The question is which of 12 crystals of four elements has a mean nearest-neighbour distance of 2.0370 Å, to within 0.0200 Å. We answer it with MS2 calculations in GPAW 26.7.0, one candidate at a time.

The following table gives the mean atomic mass of each candidate, available before the search.

| candidate | structure | mean atomic mass (u) |
|---|---|---|
| Ni3PdSi2Ge2 | Pm | 60 |
| Zr3Al3NiCu2 | P-62m | 60 |
| ZnCdSeS | R3m | 72 |
| Li2ScBiS4 | C2/m | 50 |
| TiAg2WO6 | R3 | 54 |
| Al2GaP2N | P3m1 | 33 |
| Al4SeCN2 | I-42m | 28 |
| MgZnSeS | P3m1 | 50 |
| AlB2AsP2 | P3m1 | 31 |
| ScAl2InN4 | P4mm | 34 |
| AlInAsP | P3m1 | 62 |
| YBe2N2Cl | P-6m2 | 28 |

Among crystals of four elements, a higher mean atomic mass mostly goes with a larger mean nearest-neighbour distance in earlier results. We use this trend to choose the next candidate. The first candidate, ZnCdSeS, gives 2.4134 Å. This is too high, so we turn to a crystal with a lower mean atomic mass: Li2ScBiS4, with 50 u, gives 2.6324 Å. Contrary to the rule of thumb, Li2ScBiS4 lands further from the target, which shows that mean atomic mass is not all that counts. The search goes on. Since the result is too high, the next candidate has a lower mean atomic mass. For Al4SeCN2 (28 u), we obtain 1.9978 Å. Being below the target, this points to a crystal with a higher mean atomic mass, and AlB2AsP2, at 31 u, yields 2.0339 Å. This crystal therefore matches the target of 2.0370 Å, and the search stops after four runs.